At what biaxial strain in the (001) plane does ZrSiO4 (I-4m2) have a maximum zone-centre phonon frequency without LO shift of 781.1 cm⁻¹, to within 3.0 cm⁻¹? I find out with calculations in SevenNet 0.13.0, using SevenNet-l3i5. Only the settings -3.6, -2.4, -1.2 and 0 % are open to calculation.

The first run, at 0 %, gives 759.6 cm⁻¹.

I began at an extreme setting, and the value came out too low. That leaves the settings on a single side, and of these I take -1.2 % next. The result is 779.0 cm⁻¹. This result lies close enough to 781.1 cm⁻¹, and the search ends after two runs.